# Search among crystals that contain chlorine for a target formation energy

A formation energy of -1.534 eV/atom, to within 0.100 eV/atom, is the aim of a search among 15 crystals that contain chlorine. Candidates are calculated one at a time with r2SCAN+D3(BJ)-ATM in the unnamed code. Earlier calculations give the following values of the volume per atom for the candidates.

```
candidate	structure	volume per atom (Å³)
Ti4BrN4Cl3	Fmm2	17.2
K2BrClO6	R3m	16.2
Cs4GeSnCl12	R-3m	30.4
As2SeSBrCl	Pm	24.3
LaBr2Cl	Pm	29.5
HC4NCl	P-1	12.7
NbCl4	C2/m	24.8
Nb2Br5Cl3	Cm	27.8
CuH12C4N20Cl2	P4nc	10.0
CuAsCl4	C2/m	23.0
LaCl3	P6_3/m	26.5
CdBiClO2	P2_1/m	18.7
Ti3Br2Cl4F6	C2/m	23.3
CuBiCl4	C2/m	25.5
CuSbCl4	C2/m	24.8
```

Earlier results for crystals that contain chlorine indicate that a larger volume per atom mostly comes with a lower formation energy, and the candidates are chosen with this in mind. The search starts with As2SeSBrCl, giving -0.424 eV/atom. Since the target has been exceeded, Cs4GeSnCl12 is chosen for its larger volume per atom of 30.4 Å³, and it gives -1.792 eV/atom. A straight line through the last two results places the target at a volume per atom of about 29.2 Å³. Of the remaining candidates, LaBr2Cl comes nearest (29.5 Å³) and gives -2.626 eV/atom. For LaBr2Cl, the value departs from the target against expectation. Evidently more than the volume per atom matters, and further candidates are calculated. As the value is too low, NbCl4 is calculated next, its volume per atom being smaller at 24.8 Å³. The result is -1.596 eV/atom. This crystal matches the target of -1.534 eV/atom, and the search is stopped.